At which pressure does the volume per atom of YSb (rock salt) reach 28.07 Å³, within 0.10 Å³? We answer this with calculations using MACE-MPA-0 in MACE. Only the following settings can be used in a run: 0, 1.5, 3 and 4.5 GPa.

At 3 GPa, the first run gives 28.68 Å³. The next run uses 4.5 GPa and gives 28.09 Å³. This choice follows from two facts: the value so far is too high, and pressure lowers the volume per atom. This lies within the tolerance around the target, and the search is complete after two runs.